Target: a mean nearest-neighbour distance of 2.452 Å (tolerance 0.001 Å) for ZnSe (zinc blende), adjusted through the thickness of a film with (110) faces. Method: PBE+D3, SIESTA 5.4.2. The computed settings are restricted to 4, 8, 11.9 and 15.9 Å.

At 15.9 Å, the first calculation yields 2.456 Å.

A value that is too high at the very end of the range leaves only the settings on one side to be tried, and the search accordingly moved to 8 Å, where the result was 2.447 Å.

The runs at 8 Å and 15.9 Å lie on either side of the target. The intermediate setting 11.9 Å gives 2.452 Å.

This is within the tolerance, and the search ends after three runs.

Table of all runs, in order of execution:

| thickness (Å) | mean nearest-neighbour distance (Å) |
|---|---|
| 15.9 | 2.456 |
| 8 | 2.447 |
| 11.9 | 2.452 |